### Finding the strain along [010] under uniaxial stress that gives Ge3SnO8 (Cmmm) a chosen transverse strain

For Ge3SnO8 (Cmmm), I searched for the strain along [010] under uniaxial stress that gives a transverse strain of 0.183 % within 0.040 %, using calculations with rigid-ion Morse in LAMMPS 22 Jul 2025. The settings available to me were -2.4, -1.2, +1.2 and +2.4 %, and no others.

The first calculation was at -2.4 %, and the result was 0.420 %. Because a crystal that is stretched in one direction usually shrinks across it, and my value was too high, I tried -1.2 % next and obtained 0.205 %. Since this lies within the tolerance, I took it as the final result and stopped.